The question is which of 12 crystals of three elements has a bulk modulus of 102.00 GPa, within 6.00 GPa. I calculated the bulk modulus with WC in Quantum ESPRESSO 7.5, one candidate at a time.

For each candidate, the volume per atom is already available from earlier calculations:

```
candidate	structure	volume per atom (Å³)
SrHfO3	cubic perovskite	13.90
KAlO2	Fd-3m	16.14
LaRh3B	Pm-3m	15.22
VFeSb	half-Heusler	15.69
CsAlO2	Fd-3m	16.75
TiGeO3	cubic perovskite	11.35
RbAlO2	Fd-3m	16.34
NaLiCl2	P4/mmm	19.78
Hg3PbTe4	P-43m	37.78
HfRh3B	Pm-3m	13.66
Sc3PbC	Pm-3m	18.36
NbFeSb	half-Heusler	17.10
```

The earlier results for crystals of three elements point to a trend: a larger volume per atom mostly goes along with a lower bulk modulus. That's what guides the choice here.

The first candidate is NbFeSb, and its bulk modulus comes out at 182.71 GPa.

Since the result is above the target, I picked a crystal with a larger volume per atom, NaLiCl2 with 19.78 Å³, and got 29.06 GPa.

Drawing a straight line through the previous two points, the target should be near a volume per atom of 18.51 Å³. The nearest remaining candidate is Sc3PbC, at 18.36 Å³, which gives 104.59 GPa.

This one meets the target of 102.00 GPa, so the search ends here after three runs.